At which biaxial strain in the (0001) plane does the volume per atom of Mo4Te7Se (P3m1) reach 24.247 Å³, within 0.040 Å³? We answer this with calculations using LDA in SIESTA 5.4.2. The available settings are 0, +0.5, +1 and +1.5 %, and runs can only be done at these values.

At 0 %, the first calculation gives 23.784 Å³. Our result is too low, so we need to move the setting. We know that stretching a crystal usually gives it more volume. That points us to +1 %, which gives 24.131 Å³. If we draw a straight line through the last two results, it hits the target at about +1.33 %. We run the nearest available setting, +1.5 %, and get 24.314 Å³. So the search ends without a match. The target, 24.247 Å³, lies between the results of the neighbouring settings +1 % and +1.5 %, and neither is close enough. Of the two, +1.5 % comes closest with 24.314 Å³. If we join the two results with a straight line, it crosses the target at about +1.32 %.